The aim is to find a crystal among 13 crystals that contain gallium whose minimum direct gap is 0.815 eV, accurate to 0.050 eV. Candidates are run one at a time with WC in SIESTA. Earlier calculations provide the volume per atom for every candidate, shown here.

| candidate | volume per atom (Å³) |
|---|---|
| AlGa2Sb3 (I-4m2) | 29.21 |
| Y3GaN4 (R-3m) | 13.18 |
| Al3Ga2As4P (Imm2) | 22.75 |
| Al2GaSb3 (P3m1) | 29.48 |
| AlGa2As3 (I-4m2) | 23.15 |
| Ga2O3 (Cmcm) | 9.38 |
| GaCuO2 (R-3m) | 10.99 |
| Sc2GaN3 (I4/mmm) | 10.80 |
| AlGa2InO6 (R3) | 10.20 |
| NaGa2AgTe4 (I-4) | 32.29 |
| GaCuSe2 (I-42d) | 22.15 |
| GaAgO2 (R-3m) | 12.14 |
| Ga5AsP4 (I-4m2) | 20.99 |

For crystals that contain gallium, previous results suggest that the minimum direct gap is usually smaller when the volume per atom is larger. This steers the search.

The first candidate is Al3Ga2As4P, and its minimum direct gap comes out as 1.220 eV. Too high, then, so we look for a larger volume per atom and pick AlGa2Sb3 (29.21 Å³). The result is 0.352 eV. The last two results, taken on a straight line, reach the target at a volume per atom of approximately 25.76 Å³. The candidate closest to this value is AlGa2As3 (23.15 Å³), for which the result is 0.826 eV. The result meets the target of 0.815 eV, so this is the crystal we wanted.